Here we have 10 crystals of space group R-3, and we want the one whose minimum direct gap is 0.7 eV, give or take 0.1 eV. The minimum direct gap of each candidate gets calculated with PBEsol in GPAW 26.7.0, one after the other. Just so it's clear where the structures come from, they had been relaxed with r2SCAN beforehand, not with the method used for these values.

What we have to start with is the mean atomic mass of each one:

\begin{tabular}{lr}
\hline
candidate & mean atomic mass (u) \\
\hline
BaSnB2O6 & 37.4 \\
MgCdC2S6 & 35.3 \\
Te & 127.6 \\
CaSnB2O6 & 27.6 \\
TeSeO6 & 37.8 \\
NbGaBr6 & 80.3 \\
MgSnB2O6 & 26.1 \\
SnPbB2O6 & 44.4 \\
TeSO6 & 32.0 \\
SrSnB2O6 & 32.4 \\
\hline
\end{tabular}

We can lean on earlier results here. For crystals of space group R-3, a higher mean atomic mass mostly comes with a smaller minimum direct gap.

Starting with TeSO6, we get a minimum direct gap of 1.5 eV.

The result exceeds the target, and the search turns to a higher mean atomic mass. The choice is SnPbB2O6, at 44.4 u, which yields 3.8 eV.

So SnPbB2O6 is a step the wrong way, which tells us there's more to this than the mean atomic mass. As the result exceeds the target, we turned to Te, whose mean atomic mass is higher (127.6 u). The calculated value is 0.7 eV.

Here we have it: this crystal is the one we wanted.